The target is a density of 7.265 g/cm³, within 0.400 g/cm³. The candidates are 10 crystals of three elements. They are calculated one after the other with PET-OMat-S in UPET. The following table gives the mean atomic mass, known in advance, for all candidates:

| candidate | structure | mean atomic mass (u) |
|---|---|---|
| Ba3ReH7 | P6_3/mmc | 55.02 |
| TiAlW4 | Cmmm | 135.03 |
| Ge5SnPb4 | Imm2 | 131.07 |
| Co9CuAg2 | Pm | 67.47 |
| HoRu2Sn2 | I4/mmm | 120.90 |
| FeCo4Pt3 | I4/mmm | 109.60 |
| Ga3In2N5 | R-3m | 50.88 |
| LaBiO3 | R3c | 79.18 |
| NbVW2 | P2/m | 127.88 |
| Na4AgCl5 | Immm | 37.71 |

We rely on a trend seen in crystals of three elements. There, the density is mostly higher when the mean atomic mass is higher. The trend applies only to crystals of three elements.

For the first candidate, Na4AgCl5, the density is 2.739 g/cm³. Too low. Next comes LaBiO3, whose mean atomic mass is higher at 79.18 u. Its result is 7.508 g/cm³. Its result lies within the tolerance of the target value, 7.265 g/cm³. This crystal is the one sought.